Here the goal is a density of 8.186 g/cm³ for WMoSe4 (P-6m2), to within 0.020 g/cm³, by adjusting the biaxial strain in the (0001) plane. I did the calculations with PBE+D3(BJ) in VASP. I can only run the calculations at -1, 0, +1 and +2 %, so the answer has to come from one of those settings.

At 0 % the first calculation gives 8.324 g/cm³. At this point the value is too high. Since stretching a crystal usually lowers its density, I moved to +1 %, which gave 8.192 g/cm³. That is within the tolerance, so I stopped there.